This search goes through 15 nitrogen vacancies to find one with a defect formation energy of 3.10 eV, within 0.10 eV. Candidates are calculated one by one with PET-MAD-S 1.6, using UPET 0.3.1.

Each candidate's outward shift of the neighbours is known from earlier calculations. The values are:

```
candidate,crystal structure,defect,mean outward shift of neighbours (Å)
ZrTa2Nb3N6,Cm,"N vacancy (next to 5 Nb and 1 Zr), cell of 35 atoms",-0.02
ScN,rock salt,"N vacancy, cell of 31 atoms",0.07
ZrTaCN,R3m,"N vacancy, cell of 27 atoms",0.02
YSc2In2N5,R3m,"N vacancy (next to 6 Sc), cell of 29 atoms",0.12
Ga2PN,P3m1,"N vacancy, cell of 35 atoms",0.03
Hf3Ti2N5,R-3m,"N vacancy (site 1 of 3), cell of 39 atoms",0.04
TiWN2,P-3m1,"N vacancy, cell of 35 atoms",0.01
ScAl2InN4,R3m,"N vacancy (next to 3 Al and 3 Sc), cell of 31 atoms",0.01
Ta4SeS3N4,I4mm,"N vacancy, cell of 23 atoms",0.06
WMoN2,P-6m2,"N vacancy (next to 6 Mo), cell of 31 atoms",-0.09
HfMoN2,P-6m2,"N vacancy (next to 2 Hf and 3 Mo), cell of 31 atoms",-0.01
Zr2TiN3,P-3m1,"N vacancy (next to 6 Zr), cell of 23 atoms",0.02
ZrN,NiAs type,"N vacancy, cell of 35 atoms",0.03
VW2N3,Amm2,"N vacancy (next to 6 W), cell of 29 atoms",-0.01
Hf2CN,R-3m,"N vacancy, cell of 27 atoms",0.04
```

For nitrogen vacancies, earlier results give a useful rule: when the outward shift of the neighbours is larger, the defect formation energy is mostly higher too. The choice below follows this rule. We start with the N vacancy in VW2N3, which gives 0.69 eV. The value is short of the target, so a crystal with a larger outward shift of the neighbours comes next. For the N vacancy in ScN, with 0.07 Å, the result is 4.47 eV. The value exceeds the target, so a crystal with a smaller outward shift of the neighbours comes next. For the N vacancy in ZrTaCN, with 0.02 Å, the result is 2.41 eV. Too low. Following the rule of thumb, we pick the N vacancy in Hf3Ti2N5, with a larger outward shift of the neighbours of 0.04 Å. The result is 3.16 eV. This crystal meets the target of 3.10 eV within the tolerance. The search ends here, after four runs.